# Protocol: finding a chosen effective hole mass within a set of crystals of space group R3m that contain nitrogen

This experiment searches 8 crystals of space group R3m that contain nitrogen for an effective hole mass of 0.295 mₑ, allowing 0.020 mₑ either way. Each candidate is calculated separately with PBE, using GPAW.

The band gap of each candidate is known from earlier calculations and is listed in the table below.

```
candidate  band gap (eV)
InBN2              0.809
ScInN2             1.232
Ge2SiN4            1.912
B2PN               0.312
InAlN2             0.766
ScGaN2             2.023
Si2GeN4            2.510
GaAlN2             2.431
```

In earlier results for crystals of space group R3m that contain nitrogen, those with a larger band gap mostly also had a larger effective hole mass. This trend is used to decide which candidate to try next.

1. Candidate 1 is Si2GeN4, giving 0.859 mₑ.
2. The value is too high. We move to a smaller band gap and take InAlN2 (0.766 eV), which gives 0.319 mₑ.
3. Since the value is too high, the next crystal should have a smaller band gap. The choice is B2PN, at 0.312 eV, and it yields 0.302 mₑ.

This value satisfies the tolerance, and the search among the crystals stops with this one.